For 9 films that contain sodium, the aim is to find one with an electron affinity of 3.00 eV (tolerance 0.07 eV). The electron affinity was obtained one candidate at a time, using r2SCAN in VASP 6.6.1.

For each candidate, band gap is already known from earlier calculations and is listed here:

```
candidate        crystal structure    film  band gap (eV)
NaHS(100)                   P2_1/m  11.3 Å           3.66
Na2PdC2(11-20)               P-3m1   4.5 Å           1.50
Na3In2CoO6(010)               C2/m   4.7 Å           0.85
NaMoF6(001)                  Fm-3m   4.2 Å           0.69
NaBiS2(11-20)                 R-3m  12.2 Å           2.03
NaBiF4(11-20)                 R-3m   6.0 Å           4.19
NaLaTe2(10-10)                R-3m   7.9 Å           1.90
NaZnSb(100)                 P4/nmm   4.4 Å           0.74
Na4ZnCdS4(001)                I222   5.4 Å           2.82
```

Among films that contain sodium, electron affinity mostly falls as band gap rises according to earlier results. This trend was used to pick the next candidate.

Na4ZnCdS4(001) was calculated first and gives 2.25 eV. To bring the result up, NaBiS2(11-20) was tried, having a smaller band gap of 2.03 eV. It gives 2.93 eV. The result lies within tolerance, so this is the crystal being searched for.